We want to find, among 9 crystals of space group Pm-3, one with a net spin moment per atom of 0.07 μB, give or take 0.01 μB. I calculate the net spin moment per atom with PBE in VASP 6.6.1 for one candidate after the other. The table below lists the mean nearest-neighbour distance for each candidate, taken from earlier calculations.

```
candidate  mean nearest-neighbour distance (Å)
V6AuSi                                  2.4092
AlCoMo6                                 2.5288
V6NiSi                                  2.4058
V6AlIn                                  2.4130
Mn6AlIn                                 2.2552
CoIrMo6                                 2.5165
CoIrW6                                  2.5482
V6GaPb                                  2.4033
Ti6GaPb                                 2.6232
```

What helps here is that, for crystals of space group Pm-3, earlier results show a larger mean nearest-neighbour distance mostly going with a smaller net spin moment per atom. I picked candidates on that basis.

I started with V6GaPb, which gave 0.21 μB. The value is too high, so the next choice was AlCoMo6, whose mean nearest-neighbour distance is larger at 2.5288 Å. It came out at 0.08 μB. Since that is close enough to 0.07 μB, this crystal is the one the search was meant to find, and the search ends after two runs.